### Finding the biaxial strain in the (010) plane at which CaZn2CdO4 (Amm2) reaches a target volume per atom

At which biaxial strain in the (010) plane the volume per atom of CaZn2CdO4 (Amm2) comes to 14.61 Å³, within 0.02 Å³, is settled here by calculations with PBEsol in VASP. Within this work, runs are possible at -1.5, 0, +1.5 and +3 % and at no other settings.

A first run is made at 0 % and gives 14.79 Å³. It is known that stretching a crystal usually gives it more volume. With the present value too high, the next run therefore uses -1.5 %, which yields 14.62 Å³. Since this result is close enough to the target of 14.61 Å³, the search ends.